At what biaxial strain in its plane does the mean nearest-neighbour distance of WMoS4 (single layer) reach 2.365 Å, within 0.002 Å? We answer this with Stillinger-Weber calculations in LAMMPS. Only -1.5, -0.75, 0, +0.75 and +1.5 % can be used as settings for the runs.

At +0.75 % the result is 2.393 Å.

At this stage the value is too high. Given that stretching a crystal usually moves its atoms apart, the next setting is 0 %, at 2.384 Å.

The last two points, joined by a straight line, meet the target at about −1.58 %. We used −1.5 %, the nearest setting, which gives 2.364 Å.

That meets the tolerance, and the search finishes after three runs.

The full sequence of runs is set out below in the order in which they were made.

| strain (%) | mean nearest-neighbour distance (Å) |
|---|---|
| 0.75 | 2.393 |
| 0 | 2.384 |
| −1.5 | 2.364 |